**Finding the strain along [001] under uniaxial stress that gives FeWO4 (P2/c) a prescribed uniaxial stress**

The uniaxial stress of FeWO4 (P2/c) is to be brought to −3.4 GPa, with a tolerance of 0.3 GPa, by varying the strain along [001] under uniaxial stress. All values are obtained from PBE calculations in VASP. Only a limited set of settings is available for the calculations, namely -1.6, -0.8, +0.8 and +1.6 %.

A first run is made at −0.8 %, and a value of −1.7 GPa is obtained.

It is known that more stretching needs more tensile stress. With the current value too high, the setting is therefore moved to −1.6 %, and −3.3 GPa is obtained. The required value, −3.4 GPa, is reproduced within the tolerance, and the search is concluded.